Among 11 crystals that contain cadmium, I looked for one with a maximum instantaneous d-shell moment of 3.492 μB to within 0.090 μB. The calculations were done with PBEsol+DMFT in w2dynamics, one candidate at a time. The structures used here come from an earlier relaxation with PBEsol, not with the method used for these values. The DMFT results are for the paramagnetic state at 600 K. Earlier calculations give the maximum lasting d-shell moment for every candidate, as follows:

| candidate | max. lasting moment of a d shell (μB) |
|---|---|
| V2CdO6 (C2/m) | 0.000 |
| CdCoO2 (P4/mmm) | 2.919 |
| MnCd2 (P4/mmm) | 3.364 |
| Zn2CdCo6Si3 (Cmmm) | 0.164 |
| Cd5CuO6 (P31m) | 0.941 |
| CdCo6Cu2Si3 (Cmmm) | 0.211 |
| La2MnCdO6 (R-3) | 2.960 |
| CdCo6Hg2Si3 (Cmmm) | 0.193 |
| Mn3CdGe2 (P6/mmm) | 2.428 |
| Mn2CdCo (F-43m) | 3.382 |
| CdCo3O4 (Pm-3m) | 2.887 |

What helps here is that, for crystals that contain cadmium, earlier results show a larger maximum lasting d-shell moment mostly going with a larger maximum instantaneous d-shell moment. I picked candidates on that basis.

1. First came Zn2CdCo6Si3. Its maximum instantaneous d-shell moment came out at 1.319 μB.
2. Too low, so the search moved to a larger maximum lasting d-shell moment. The next candidate, MnCd2 with 3.364 μB, gave 3.501 μB.

That matches the target of 3.492 μB within the tolerance, so this is the crystal I was looking for. It took two runs to find it.